The goal is a maximum zone-centre phonon frequency without LO shift of 103.1 cm⁻¹, within 20.0 cm⁻¹, among 12 crystals with the zinc-blende structure. Each candidate is calculated in turn, using PBE in the unnamed code.

The table below lists the volume per atom for each candidate, as known from earlier calculations.

| candidate | volume per atom (Å³) |
|---|---|
| SiGe | 21.95 |
| AgI | 36.40 |
| HgSe | 30.67 |
| ZnS | 20.16 |
| GaSb | 29.99 |
| AlN | 10.67 |
| GeC | 12.22 |
| ZnTe | 29.49 |
| ZnSe | 23.55 |
| ZnO | 12.31 |
| InAs | 29.60 |
| InP | 26.45 |

Earlier results for crystals with the zinc-blende structure show that those with a larger volume per atom mostly have a lower maximum zone-centre phonon frequency without LO shift. This guides the choice of candidates. A first run on AlN yields 635.2 cm⁻¹. The value lies above the target. Next is AgI, whose volume per atom of 36.40 Å³ is larger, and it gives 89.8 cm⁻¹. This crystal is the one sought, so the search ends after two runs.